Finding a minimum optical phonon frequency match among crystals of the Cu3Au type

Search across 10 crystals of the Cu3Au type. Target minimum optical phonon frequency: 72.17 cm⁻¹ ± 4.00 cm⁻¹. Each candidate is run with WC in SIESTA.

Mean nearest-neighbour distance of the candidates, from earlier calculations:

```json
[
  {"candidate": "BaIn3", "mean nearest-neighbour distance (Å)": 3.494},
  {"candidate": "AuPt3", "mean nearest-neighbour distance (Å)": 2.809},
  {"candidate": "NiAu3", "mean nearest-neighbour distance (Å)": 2.801},
  {"candidate": "CaIn3", "mean nearest-neighbour distance (Å)": 3.293},
  {"candidate": "Ag3Bi", "mean nearest-neighbour distance (Å)": 3.047},
  {"candidate": "Ni3Ru", "mean nearest-neighbour distance (Å)": 2.511},
  {"candidate": "CuAg3", "mean nearest-neighbour distance (Å)": 2.803},
  {"candidate": "TiZn3", "mean nearest-neighbour distance (Å)": 2.715},
  {"candidate": "GaFe3", "mean nearest-neighbour distance (Å)": 2.558},
  {"candidate": "TiPd3", "mean nearest-neighbour distance (Å)": 2.737}
]
```

Earlier results on crystals of the Cu3Au type show a trend: where mean nearest-neighbour distance is larger, minimum optical phonon frequency is mostly lower. Candidates are chosen with this in mind. Starting point TiPd3, result 153.11 cm⁻¹. The result is above target, so Ag3Bi, with a larger mean nearest-neighbour distance of 3.047 Å, is next. It gives 75.89 cm⁻¹. Match found after two runs: this is the crystal that was sought.